## A wanted isotopically pure lattice thermal conductivity at 300 K within a set of crystals that contain zinc

Among 9 crystals that contain zinc, we look for an isotopically pure lattice thermal conductivity at 300 K of 6.72 W/(m K), within 0.70 W/(m K). The isotopically pure lattice thermal conductivity at 300 K of each candidate is calculated in turn, with PBEsol in VASP 6.6.1. Here are the candidates together with their known mean atomic mass.

```json
[
  {"candidate": "Sr2ZnN2 (I4/mmm)", "mean atomic mass (u)": 53.7},
  {"candidate": "Zn2SiO4 (spinel)", "mean atomic mass (u)": 31.8},
  {"candidate": "MgZn2Te3 (I-4m2)", "mean atomic mass (u)": 89.6},
  {"candidate": "ZnHgS2 (P-4m2)", "mean atomic mass (u)": 82.5},
  {"candidate": "ZnO2 (Pa-3)", "mean atomic mass (u)": 32.5},
  {"candidate": "MgZnO2 (P-4m2)", "mean atomic mass (u)": 30.4},
  {"candidate": "Mg3ZnO4 (Pm-3m)", "mean atomic mass (u)": 25.3},
  {"candidate": "LiZnN (half-Heusler)", "mean atomic mass (u)": 28.8},
  {"candidate": "Zn4Se3O (P-43m)", "mean atomic mass (u)": 64.3}
]
```

Among crystals that contain zinc, a higher mean atomic mass has mostly gone with a lower isotopically pure lattice thermal conductivity at 300 K in earlier results. This tells us where to look first.

The first candidate is Zn2SiO4, and its isotopically pure lattice thermal conductivity at 300 K comes out as 8.83 W/(m K).

That is too high, so we turn to a crystal with a higher mean atomic mass: ZnO2, with 32.5 u. It gives 12.17 W/(m K).

With ZnO2, the result moved away from the target although the mean atomic mass pointed the other way. We take this into account and go on. Since we are above the target, we move to a higher mean atomic mass. The candidate is Sr2ZnN2 (53.7 u), and it gives 6.68 W/(m K).

So this crystal fits the target within the tolerance, and we stop here.